Using AM05 in SIESTA, the pressure was adjusted from run to run to bring the volume per atom of GeSe (rock salt) to 22.50 Å³, within 0.06 Å³. The available settings are limited to 0, 1, 2 and 4 GPa.

Run 1 is at 4 GPa and gives 21.23 Å³.

It is known that pressure lowers the volume per atom. As the value at this point was too low, 1 GPa was chosen next and returned 22.13 Å³.

The last two runs, joined by a straight line, point to about -0.2 GPa. Taking the nearest available setting, 0 GPa, gives 22.49 Å³.

This is within the tolerance of the target, so the search ends here.